# Finding the biaxial strain in the (010) plane that gives ZrHf2TiO8 (Cmmm) a chosen minimum direct gap

This section looks for the biaxial strain in the (010) plane at which ZrHf2TiO8 (Cmmm) has a minimum direct gap of 2.924 eV. A deviation of 0.020 eV is allowed. The calculations use r2SCAN+rVV10 in VASP. Before these calculations, all structures were relaxed with PBEsol. We were limited to runs at -2.4, -1.2, 0, +1.2 and +2.4 %.

The first run, at 0 %, gives 3.079 eV.
This value is too high. One run does not show which way to go. So a second run is made at -2.4 %. It gives 3.254 eV.
The last two runs define a straight line. This line reaches the target at roughly +2.1 %. The run at the nearest setting, +2.4 %, gives 2.919 eV.
The result matches 2.924 eV within the tolerance. So the search stops after three runs.